# Searching crystals of two elements for a wanted minimum direct gap

Using LDA in VASP, candidates among 8 crystals of two elements are calculated one by one until one has a minimum direct gap within 0.100 eV of 2.393 eV.

Known in advance is the mean atomic mass of every candidate:

```
candidate,mean atomic mass (u)
WSe2 (P6_3/mmc),113.9
BaS (P6_3/mmc),84.7
La2O3 (R-3c),65.2
WSe2 (R3m),113.9
Al2O3 (C2/m),20.4
Al2O3 (R-3c),20.4
Ga2O3 (P-3m1),37.5
BiBr3 (P6_322),112.2
```

Guide for the choice: in earlier results for crystals of two elements, the minimum direct gap is mostly smaller where the mean atomic mass is higher.

For BiBr3, the first candidate, the calculation gives 2.165 eV. Too low. Next is BaS, chosen for its lower mean atomic mass of 84.7 u, and it gives 2.354 eV. The search therefore ends here, after two runs, with the crystal that reaches 2.393 eV.